**Using the biaxial strain in its plane to reach a given mean nearest-neighbour distance for PtSe2 (single layer)**

For PtSe2 (single layer), which biaxial strain in its plane gives a mean nearest-neighbour distance of 2.539 Å, to within 0.001 Å? Calculations with GFN1-xTB, run in tblite, will tell us. Calculations can only be run at the following settings: -0.75, 0, +0.75 and +1.5 %.

The first run, at -0.75 %, gives 2.534 Å. The current value is too low, and stretching a crystal usually moves its atoms apart. This points towards +0.75 %, where the result is 2.543 Å. A linear estimate from the last two runs puts the target at about +0.08 %. The nearest setting we can use is 0 %, giving 2.538 Å. This is within the tolerance, so the search stops here.

For reference, all of the runs are collected in the following table in the order they were made.

| strain (%) | mean nearest-neighbour distance (Å) |
|---|---|
| -0.75 | 2.534 |
| 0.75 | 2.543 |
| 0 | 2.538 |